Biaxial strain in the (0001) plane required for a given in-plane stress of Zn3CdO4 (P3m1)

At which biaxial strain in the (0001) plane does Zn3CdO4 (P3m1) attain an in-plane stress of 1.3 GPa, within 0.3 GPa? The question was addressed by a series of PBEsol calculations in Quantum ESPRESSO. Only the settings -1.5, -0.75, +0.75 and +1.5 % can be used for the runs.

An initial calculation at −0.75 % resulted in −1.3 GPa. Because more stretching needs more tensile stress, a result that is too low indicates on which side the next setting lies. +1.5 % was therefore run, giving 2.6 GPa. From a straight line through the last two points, the target is expected at approximately +0.75 %, so the nearest available setting, +0.75 %, was used next, giving 1.3 GPa. This is within the tolerance of the target, and the search was ended after three runs.

A complete list of the runs, in the order in which they were performed, is given in the table below.

| strain (%) | in-plane stress (GPa) |
|---|---|
| −0.75 | −1.3 |
| 1.5 | 2.6 |
| 0.75 | 1.3 |